## The biaxial strain in the (110) plane at which Al3NiRu (I4mm) reaches a target strain normal to the plane

The question here is which biaxial strain in the (110) plane gives Al3NiRu (I4mm) a strain normal to the plane of -1.321 %, to within 0.100 %. Calculations with PBE, run in VASP 6.6.1, are used to answer it. We can perform runs at -2, -1, +1 and +2 %, but at no other settings.

At +1 %, the starting point, the calculation gives -0.634 %. So far the result is too high. It is known that a crystal that is stretched in a plane usually gets thinner across it. The search therefore continues with +2 %, and the calculation returns -1.270 %. The deviation from the target is now within the tolerance. The search therefore ends after two runs.